Here is the search for an ionisation energy of 4.617 eV, within 0.070 eV, among 13 films with (010) faces. Each candidate was calculated in turn with r2SCAN in VASP 6.6.1. Relaxation of the structures was done earlier, with LDA.

The table below collects the band gap of the candidates from earlier calculations.

| candidate | crystal structure | film | band gap (eV) |
|---|---|---|---|
| GaAl3As4(010) | Cm | 9.9 Å | 1.794 |
| Si2GeN4(010) | P2_1/m | 7.4 Å | 1.293 |
| GaIn2AsP2(010) | Imm2 | 12.2 Å | 1.395 |
| BiSeI(010) | Pnma | 8.4 Å | 2.001 |
| MgZn2TeS2(010) | – | 12 Å, Te at the surface | 1.698 |
| Sc2GeTe3Se(010) | Imm2 | 8.6 Å | 0.335 |
| TiO2(010) | Pnma | 9.2 Å | 3.536 |
| PdPtSe2S2(010) | P2_1/c | 5.6 Å | 0.306 |
| MgZn2S3(010) | – | 12 Å, S at the surface | 3.291 |
| Ta2O5(010) | Cmmm | 19.4 Å | 1.371 |
| In3As2P(010) | Imm2 | 19.0 Å | 1.040 |
| CdSb(010) | Pbca | 12.2 Å | 0.690 |
| GaAlAs2(010) | Cm | 6.0 Å | 1.162 |

To choose, I relied on what earlier results show for films with (010) faces: where the band gap is larger, the ionisation energy is mostly higher too.

The first candidate was In3As2P(010), and its ionisation energy came out as 5.148 eV. To bring the value down, I chose Sc2GeTe3Se(010), with a smaller band gap of 0.335 eV, and it gave 4.404 eV. The last two results, joined by a straight line, point to a band gap of about 0.537 eV. Among those left, CdSb(010) is closest with 0.690 eV. Its result was 4.568 eV. That puts it within the tolerance, so I stopped the search with this crystal.